At which strain along [010] under uniaxial stress does the volume per atom of Zn3TeSeS (Imm2) come to 23.58 Å³, within 0.03 Å³? Calculations with r2SCAN in VASP answer this. The available settings are limited to -3, -1.5, 0, +1.5 and +3 %, and no runs are possible between or beyond them.

A first run at 0 % gives 23.44 Å³. So far the result is too low. It is known that stretching a crystal usually gives it more volume, and this points to +1.5 % as the next setting. That run gives 23.58 Å³. That result is close enough to 23.58 Å³, and the search stops.